The question here is at which biaxial strain in the (100) plane the volume per atom of Si3Ge3N8 (Pm) reaches 11.31 Å³, within 0.01 Å³. Calculations with PBEsol in VASP 6.6.1 are used to answer it. Calculations can be run only at the following settings: -1.5, -1, -0.5 and 0 %.

A first run at −1 % gives 11.24 Å³. With the result too low, the choice of the next setting follows from the fact that stretching a crystal usually gives it more volume. Running 0 % gives 11.38 Å³.

The straight line through the last two points crosses the target at about −0.50 %. Running at −0.5 %, the closest available setting, gives 11.31 Å³. That is within the accepted range of the target, so the search finishes here.